# Selection of a crystal by change in volume per atom from point defects in crystals that contain titanium

The search concerns 11 point defects in crystals that contain titanium, of which one with a change in volume per atom of 0.7 % (within 0.1 %) is wanted. Each change in volume per atom is calculated separately with EAM in LAMMPS.

For each candidate, the distance to the site's neighbours from earlier calculations is shown in the table.

\begin{tabular}{lrrr}
\hline
candidate & crystal structure & defect & mean distance to neighbours (Å) \\
\hline
TiCu4W & F-43m & 25\% Ta & 2.8633 \\
TiFe2 & P6\_3/mmc & 4.17\% Mo & 2.4861 \\
Ti2Mo5 & Fmmm & 20\% Ta & 2.7984 \\
TiTaAl6 & P4/mmm & W-doped, +1\% biaxial strain in the (001) plane, cell of 32 atoms & 2.8816 \\
TiAg & P4/nmm & Ta-doped, cell of 32 atoms & 2.9119 \\
TiW7 & Cmmm & 7.14\% Ta & 2.7526 \\
TiPt8 & I4/mmm & 4.17\% Au & 2.7964 \\
Ti2PdPt9 & P4/mmm & Ag-doped, cell of 24 atoms & 2.8067 \\
Ti2Pd3 & Cmcm & 8.33\% Ag & 2.8763 \\
TiPt & Pmma & Ag-doped, cell of 32 atoms & 2.8664 \\
TiNi & P2\_1/m & 8.33\% Ag, −1.5\% biaxial strain in the (010) plane & 2.7360 \\
\hline
\end{tabular}

For point defects in crystals that contain titanium, a larger distance to the site's neighbours has mostly been found together with a smaller change in volume per atom. The next candidate is chosen on this basis. W-doped TiTaAl6 is calculated first and yields -0.1 %. The result falls short of the target, and a candidate with a smaller distance to the site's neighbours is therefore chosen, namely TiW7 with 7.14% Ta (2.7526 Å). It yields 0.7 %. With this result, the search is concluded. This crystal meets the target.